Using VASP with r2SCAN, we screen 13 films with (11-20) faces one by one for an ionisation energy of 5.946 eV within 0.100 eV. All crystal structures had been relaxed with PBEsol prior to these calculations.

The band gap of each candidate is known from earlier calculations, as listed below.

| candidate | crystal structure | film | band gap (eV) |
|---|---|---|---|
| Cd2HgTe2Se(11-20) | P3m1 | 6.7 Å | 1.579 |
| Zn4TeS3(11-20) | P3m1 | 5.9 Å | 2.561 |
| Pb5SeS4(11-20) | R-3m | 8.4 Å | 1.516 |
| SiGeSn2(11-20) | R3m | 8.5 Å, H-capped | 0.986 |
| HgCdTe2(11-20) | P3m1 | 9.2 Å | 1.516 |
| Y2Al5In3N10(11-20) | – | 8 Å, Y at the surface | 1.843 |
| NaYSO(11-20) | P3m1 | 8.5 Å | 3.332 |
| Cd2TeSe(11-20) | P3m1 | 8.9 Å | 1.970 |
| LiNbO2(11-20) | P6_3/mmc | 7.2 Å | 0.521 |
| Y3Al3S2O7(11-20) | – | 8 Å, S at the surface | 3.560 |
| Ga2In2SbAs3(11-20) | R3m | 10.6 Å | 0.971 |
| Y2ScBiN4(11-20) | – | 8 Å, Bi at the surface | 1.609 |
| Ge3C(11-20) | R3m | 3.6 Å | 0.609 |

Guided by earlier results, in which films with (11-20) faces with a larger band gap mostly show a higher ionisation energy, the search proceeds accordingly. For Ge3C(11-20), the first candidate, the ionisation energy is 4.803 eV. The value is too low. Pb5SeS4(11-20), with a larger band gap (1.516 eV), gives 4.782 eV. The step to Pb5SeS4(11-20) went the wrong way, showing that the band gap is not all that counts. We continue. Since the value lies below the target, we turn to Cd2TeSe(11-20), whose band gap is larger at 1.970 eV. It gives 5.832 eV. To raise the result, the next candidate has a larger band gap: Zn4TeS3(11-20) at 2.561 eV, yielding 5.896 eV. This crystal is the one sought, and the search ends.